Which of the crystals of space group Cm has the wanted band gap

The task is to find which of 9 crystals of space group Cm has a band gap of 2.36 eV, within 0.10 eV. The band gap is calculated for one candidate at a time, with AM05 in VASP 6.6.1. The calculations use crystal structures that had already been relaxed with another method, PBE.

Each candidate's mean atomic mass is known already. These values are listed below.

```
candidate  mean atomic mass (u)
ScGa2N3                      38
Si3Ge8Sn3                    73
WMoN2                        77
AlGaO3                       29
AlGa2N3                      35
In2SiGeO7                    40
Ga2SiGeO7                    32
Al2SiGeO7                    24
AlB5P6                       22
```

Within crystals of space group Cm, those with a higher mean atomic mass have in earlier results mostly shown a smaller band gap, so the mean atomic mass serves as a guide when choosing among the candidates.

1. Beginning with Ga2SiGeO7, we find a band gap of 2.52 eV.
2. The value is too high. A higher mean atomic mass should help, so we take ScGa2N3, whose mean atomic mass is 38 u, and obtain 2.08 eV.
3. The linear estimate from the last two results is a mean atomic mass of roughly 34 u. Among those left, AlGa2N3, at 35 u, is nearest, and its calculation gives 2.42 eV.

This crystal satisfies the target of 2.36 eV, which ends the search.